### Searching among crystals that contain magnesium for a wanted band gap

Which of 12 crystals that contain magnesium has a band gap of 1.955 eV, within 0.100 eV? To find out, I calculated the band gap for one candidate at a time. I used r2SCAN in GPAW 26.7.0.

The table below shows the known mean atomic mass of each candidate.

| candidate | structure | mean atomic mass (u) |
|---|---|---|
| Mg2CdWSe6 | Imm2 | 82 |
| MgSiSb2 | P3m1 | 74 |
| MgZn3Cd4O8 | Pm | 50 |
| Mg2ZnCdHg2Te6 | Pmm2 | 116 |
| MgSnO3 | P4mm | 38 |
| MgReN2 | P6_3/mmc | 60 |
| Mg2AlCuSe4 | I-42m | 57 |
| MgHgPb2As4 | I-4 | 117 |
| MgGeN2 | R-3m | 31 |
| MgWPb2O6 | Fm-3m | 72 |
| Mg5PbSe4S2 | Cm | 59 |
| LiMgAuPd | F-43m | 84 |

We use a trend to guide the search. For crystals that contain magnesium, earlier results link a higher mean atomic mass to a smaller band gap in most cases.

For the first run, I chose MgGeN2. Its calculated band gap is 3.017 eV. The last result is above the target. So I looked for a higher mean atomic mass. Mg2AlCuSe4 has a mean atomic mass of 57 u and gives 1.931 eV. The result lies within the tolerance. This crystal is the answer, found after two runs.